A prescribed minimum direct gap for AgGaS2 (I-42d) and the biaxial strain in the (110) plane required to reach it

Calculations with r2SCAN, performed with the unnamed code, are used to establish at which biaxial strain in the (110) plane the minimum direct gap of AgGaS2 (I-42d) comes to 1.51 eV within 0.01 eV. The settings open to calculation are restricted to -3, -1.5, +1.5 and +3 %.

The starting point is -1.5 %, for which 1.63 eV is found. The result lies above the target, and one run does not indicate the direction of change. A second run is therefore made at +1.5 %, giving 1.51 eV. This value lies within the tolerance of the target, so the search is concluded after two runs.